Sought: a crystal among 12 crystals that contain lithium whose maximum zone-centre phonon frequency without LO shift is 338.0 cm⁻¹, within 20.0 cm⁻¹. The maximum zone-centre phonon frequency without LO shift is obtained with PBEsol in VASP, for one candidate at a time. Listed below, for each candidate, is the bulk modulus as obtained in earlier calculations.

| candidate | structure | bulk modulus (GPa) |
|---|---|---|
| Li2InPt | F-43m | 81.7 |
| Li2ScBiS4 | C2/m | 50.5 |
| LiNbO2 | P6_3/mmc | 165.6 |
| LiAlGe | half-Heusler | 60.0 |
| Li2SnO3 | Cmc2_1 | 60.3 |
| LiInSe2 | R-3m | 45.0 |
| LiBr | zinc blende | 21.0 |
| LiTaO3 | P6_322 | 191.9 |
| Li2Ag2TeSe | P4mm | 42.9 |
| LiAu3 | Cu3Au type | 130.5 |
| LiMgCdPd | F-43m | 75.6 |
| LiFeN | P6_3mc | 107.5 |

Among crystals that contain lithium, a higher bulk modulus has mostly been found together with a higher maximum zone-centre phonon frequency without LO shift in earlier results, and the selection was guided accordingly. LiInSe2 is calculated first. A maximum zone-centre phonon frequency without LO shift of 270.5 cm⁻¹ is obtained. A crystal with a higher bulk modulus is required, as the last value is too low. Li2SnO3, whose bulk modulus is 60.3 GPa, yields 678.5 cm⁻¹. A straight line through the last two results puts the target at a bulk modulus of about 47.5 GPa. Of the remaining candidates, Li2ScBiS4 comes closest with 50.5 GPa, and it gives 313.7 cm⁻¹. The last value lies below the target. Moving to a higher bulk modulus, LiAlGe (60.0 GPa) is calculated, and 338.3 cm⁻¹ is obtained. The target of 338.0 cm⁻¹ is matched within the tolerance by this crystal, and the search was closed after four runs.